The aim is to find the biaxial strain in the (001) plane at which Si5Ge4C (I-4m2) has a volume per atom of 20.14 Å³, within 0.03 Å³. Method: GFN1-xTB in tblite. Calculations can be done at -1, 0, +1 and +2 % and at no other setting.

The search starts at -1 %, with a result of 19.92 Å³. 0 % comes next, because stretching a crystal usually gives it more volume and the value so far is too low. It gives 20.13 Å³. This meets the target of 20.14 Å³ within the tolerance, and the search ends after two runs.